Looking through crystals that contain aluminium for a given longitudinal speed of sound

We look for a longitudinal speed of sound of 4.76 km/s, to within 0.08 km/s, among 8 crystals that contain aluminium, calculating the candidates one by one with PET-MAD-S 1.6 in UPET 0.3.1.

For each candidate, the mean nearest-neighbour distance is available from previous calculations and is listed below.

```
candidate           mean nearest-neighbour distance (Å)
Al2Ga3In3Sb8 (Cm)                                 2.700
Al7Ir (Cmmm)                                      2.735
TaNb2AlW4 (P4/mmm)                                2.775
Al4SbAs2P (Pm)                                    2.454
AlGaIn2S6 (R3)                                    2.420
ScAl2InN4 (I-4)                                   1.961
Y2AlIn5 (I4/mmm)                                  3.205
AlGaTlP3 (Imm2)                                   2.415
```

For crystals that contain aluminium, earlier results suggest that the longitudinal speed of sound is mostly lower where the mean nearest-neighbour distance is larger. We let this guide the search. We start with ScAl2InN4, which gives 7.89 km/s. To bring the result down, we choose TaNb2AlW4, whose mean nearest-neighbour distance is larger at 2.775 Å. The calculation gives 4.77 km/s. This crystal meets the target of 4.76 km/s within the tolerance, which ends the search after two runs.